Here we search 16 crystals that contain sodium for one whose formation energy comes to -0.6106 eV/atom within 0.1000 eV/atom. Calculations with PBEsol in VASP 6.6.1 are run for one candidate at a time.

We begin with what earlier calculations tell us: the mean nearest-neighbour distance of every candidate, shown in the table below.

| candidate | structure | mean nearest-neighbour distance (Å) |
|---|---|---|
| NaLi2Sb | Heusler | 2.93 |
| NaTlGeF6 | F-43m | 2.00 |
| CsNa3F4 | Pm-3m | 2.62 |
| Na5Li3F8 | I4/mmm | 2.19 |
| NaSn2 | I4/mmm | 3.17 |
| NaBiSeS | I4_1md | 2.82 |
| NaScTi2O6 | P4/mmm | 2.05 |
| NaPb2BiO6 | P4mm | 2.14 |
| NaSbN2 | I-42d | 2.11 |
| KNa2Sb | Heusler | 3.33 |
| NaSi2 | P4_132 | 2.61 |
| NaGa4 | I4/mmm | 2.67 |
| K3NaTeSeO6 | P3 | 2.08 |
| Na3SbO4 | P2/c | 2.11 |
| Na2S3 | Cmc2_1 | 2.41 |
| Na2SnSe3 | P-1 | 2.65 |

To choose among the candidates, we relied on a trend seen in earlier results for crystals that contain sodium: a larger mean nearest-neighbour distance mostly goes with a higher formation energy. The calculation for K3NaTeSeO6, the first candidate, gives -1.5315 eV/atom. Since we are below the target, we look for a larger mean nearest-neighbour distance. For Na2S3 it is 2.41 Å, and the result is -0.6937 eV/atom. This crystal is therefore the one we set out to find, with -0.6106 eV/atom as the target, and no further candidates needed checking.